The task is to find, among 9 crystals of space group P6_3/mmc, one with a density of 2.26 g/cm³ to within 0.40 g/cm³. I run LDA in Quantum ESPRESSO 7.5 for one candidate after another. The table below lists the mean atomic mass of each candidate, which is already known.

```
candidate  mean atomic mass (u)
Mg3Al                     24.97
HfMn2                     96.12
CsLiO                     51.95
Hf3Pt                    182.64
Ni                        58.69
MgAl3                     26.31
TiMn2                     52.58
TaSe2                    112.96
ZrMn2                     67.03
```

For crystals of space group P6_3/mmc, earlier results link a higher mean atomic mass to a higher density in most cases. I pick candidates with this in mind.

1. My first run is for CsLiO, and the result is 5.35 g/cm³.
2. That is too high, so I take a crystal with a lower mean atomic mass next: Mg3Al, whose mean atomic mass is 24.97 u. It gives 2.09 g/cm³.

That matches the target of 2.26 g/cm³ within the tolerance, and I stop after two runs.